## A search among films with (001) faces that contain copper for a chosen surface energy

The task here is to find, among 8 films with (001) faces that contain copper, a crystal whose surface energy is 2.04 J/m² within 0.10 J/m². Each candidate is calculated in turn with PBEsol in Quantum ESPRESSO.

Earlier calculations provide the mean nearest-neighbour distance of every candidate. These values are collected in the following table.

\begin{tabular}{lrrr}
\hline
candidate & crystal structure & film & mean nearest-neighbour distance (Å) \\
\hline
Ba2CuO3(001) & Immm & 6.5 Å & 2.18 \\
Ca2CuO3(001) & Immm & 18.1 Å & 2.05 \\
CuS2(001) & Pa-3 & 8.6 Å & 2.15 \\
Co2NiCu2(001) & Immm & 12.4 Å & 2.41 \\
Ni2Cu3(001) & C2/m & 7.9 Å & 2.41 \\
CuSe2(001) & Pa-3 & 9.1 Å & 2.40 \\
CoCu2(001) & I4/mmm & 22.0 Å & 2.45 \\
TiCu(001) & P4/nmm & 5.8 Å & 2.55 \\
\hline
\end{tabular}

For films with (001) faces that contain copper, earlier results indicate that the surface energy is mostly higher where the mean nearest-neighbour distance is larger. The choice of candidates follows this trend.

1. The first candidate is CuSe2(001). Its surface energy is 0.30 J/m².
2. Too low. Following the rule of thumb, we move to a larger mean nearest-neighbour distance and calculate TiCu(001) (2.55 Å), which gives 2.90 J/m².
3. A linear estimate based on the last two points places the target at a mean nearest-neighbour distance of roughly 2.50 Å. We therefore calculate CoCu2(001), whose mean nearest-neighbour distance of 2.45 Å is closest, and obtain 1.87 J/m².

The outcome of this search is negative. Judging from the values already obtained and from the rule that guided the choice of candidates, the crystal sought would have a mean nearest-neighbour distance somewhere between 2.45 Å and 2.55 Å. Among the candidates not yet tried, there is none in this range. The closest value we obtained was 1.87 J/m², for CoCu2(001).